Among 10 crystals that contain indium, the one with a band gap of 0.70 eV, within 0.09 eV, was sought. The band gap was calculated for one candidate at a time at the r2SCAN level with VASP 6.6.1.

Values of the mean nearest-neighbour distance are available from earlier calculations for all candidates and are collected in the following table.

```
candidate,mean nearest-neighbour distance (Å)
YSc2InN4 (Cmmm),2.315
GaInAsP (Ima2),2.451
Al2GaInO6 (R3),1.920
Sc3InC (Pm-3m),2.464
Ga3InSb4 (Pm-3m),2.920
Sc6AlGa2InN10 (Amm2),2.149
ZnInPTe (R3m),2.471
In4BiSbP2 (Cm),2.643
InBN2 (I-42d),1.755
YZn2InSi2N6 (P1),1.854
```

Candidates were selected with the help of earlier results for crystals that contain indium, which show that a larger mean nearest-neighbour distance mostly coincides with a smaller band gap. A value of 1.16 eV was obtained for the first candidate, YSc2InN4. As the value was too high, GaInAsP was taken next because of its larger mean nearest-neighbour distance of 2.451 Å. A value of 0.68 eV was obtained. With this value, the crystal sought was found, and no further candidates were examined.